Crystals that contain nitrogen: picking a crystal with the desired density

The task is to find, among 12 crystals that contain nitrogen, one whose density is 4.89 g/cm³ within 0.20 g/cm³. The density comes from LDA calculations in VASP 6.6.1, run for one candidate at a time. For each candidate the mean atomic mass is already available, as listed here.

```
candidate	structure	mean atomic mass (u)
AlGa2AsN2	P3m1	45
BeGeN2	I-42d	27
ZrHf2CN2	Imm2	81
In2AsN	P3m1	80
HfGeSn2N4	Cm	68
ScAlInN3	C2/m	38
Hf2TiNb3N6	P3m1	64
ScMn2CrN	P4/mmm	44
YAlN2	I4_1/amd	36
AlGa2N3	Immm	35
Sc2AlGa2InN6	C2	38
YScN2	I4_1/amd	40
```

The choice follows a trend seen in earlier results for crystals that contain nitrogen: those with a higher mean atomic mass mostly have a higher density as well.

I started with YAlN2 and got a density of 5.20 g/cm³. The result is above the target, so I moved to a crystal with a lower mean atomic mass, namely AlGa2N3 at 35 u. It gives 6.53 g/cm³. The value for AlGa2N3 went away from the target despite its mean atomic mass, so that property alone does not settle it. The search goes on from here. To bring the value down, the next candidate has a lower mean atomic mass: BeGeN2 (27 u). The result is 4.99 g/cm³. That matches the target within the tolerance, so the search stops with this crystal.